The task is to find which of 11 crystals of space group P3m1 has an elastic constant C11 of 60.19 GPa, give or take 10.00 GPa. Each candidate is calculated in turn with PET-OMat-S, using UPET 0.3.1.

Earlier calculations already provide the volume per atom of each candidate, as listed below.

\begin{tabular}{lr}
\hline
candidate & volume per atom (Å³) \\
\hline
TaSi5C6 & 11.118 \\
B3P2N & 9.829 \\
Be3Cd3TeS5 & 21.265 \\
Cd6TeSe4S & 30.260 \\
Mg2Zn2SeS3 & 22.521 \\
Ga3SbAs2 & 25.877 \\
NbSi2SnC2 & 15.142 \\
MgCd5Te3Se3 & 32.581 \\
Al3CoAg & 15.601 \\
ZrTiVN3 & 10.189 \\
Si6Ge5Sn & 22.867 \\
\hline
\end{tabular}

For crystals of space group P3m1, earlier results suggest a useful rule: where the volume per atom is larger, the elastic constant C11 is mostly lower. This helps decide which candidate to try.

For Be3Cd3TeS5, tried first, the elastic constant C11 is 71.31 GPa.

Too high, so we move to a larger volume per atom. The choice is Mg2Zn2SeS3, whose volume per atom is 22.521 Å³, and its result is 91.29 GPa.

The rule of thumb does not hold for Mg2Zn2SeS3, whose result moved away from the target. Other things besides the volume per atom matter, so the search continues. To bring the value down toward the target, we take Si6Ge5Sn, with a larger volume per atom of 22.867 Å³. Its result is 133.48 GPa.

The result for Si6Ge5Sn moved away from the target, against the rule of thumb, so the volume per atom is not all that counts. The search goes on. To bring the value down toward the target, we take Ga3SbAs2, with a larger volume per atom of 25.877 Å³. Its result is 98.83 GPa.

Following a straight line through the latest pair of results gives a volume per atom of about 29.234 Å³. At 30.260 Å³, Cd6TeSe4S is the closest candidate left, and it gives 67.98 GPa.

This is close enough to the target of 60.19 GPa, so this crystal is the one the search was looking for, found after five runs.